Calculations with PBEsol, done in VASP, are used to find the share of Rh replaced by Cu at which the density of Rh (fcc) comes to 9.85 g/cm³, within a tolerance of 0.20 g/cm³. For reference, the available settings are 0, 25, 50, 75 and 100 %, and no others.

The first run, at 0 %, gives 12.66 g/cm³. A value above the target at the outermost setting leaves settings on one side only. The next, 25 %, yields 11.79 g/cm³.

The last two points define a straight line that meets the target at about 81 %. At 75 %, the closest available setting, the value is 10.15 g/cm³. That was a step in the right direction, though too short. At 100 %, further along, the result is 9.30 g/cm³. Neither 75 % nor 100 % gives a result within the tolerance, although the target of 9.85 g/cm³ lies between them and they are neighbours. The closer of the two is 75 %, at 10.15 g/cm³. Linear interpolation puts the target at about 84 %.